Calculations with PBE in PySCF 2.15.1 are used to find, among 8 crystals of space group P3m1, one whose minimum direct gap equals 0.755 eV within 0.080 eV. One candidate is calculated at a time. Before the present calculations, each structure was relaxed with r2SCAN.

The mean atomic mass of each candidate is already known and is listed below.

```
candidate    mean atomic mass (u)
AlGa2Sb3                     88.6
Al8Sb3As3P2                  54.2
AlGa2As3                     65.2
Si3Ge                        39.2
ZrSiC2                       35.8
Al3As2P                      43.6
Si7GeC8                      22.8
AlGa2P3                      43.2
```

Earlier results for crystals of space group P3m1 show that those with a higher mean atomic mass mostly have a smaller minimum direct gap. This guides the choice of the next candidate.

Al3As2P is taken first. Its minimum direct gap comes out as 2.197 eV. As the result exceeds the target, the next candidate should have a higher mean atomic mass. AlGa2As3, with 65.2 u, yields 0.779 eV. The search therefore ends with this crystal, having required two runs in total.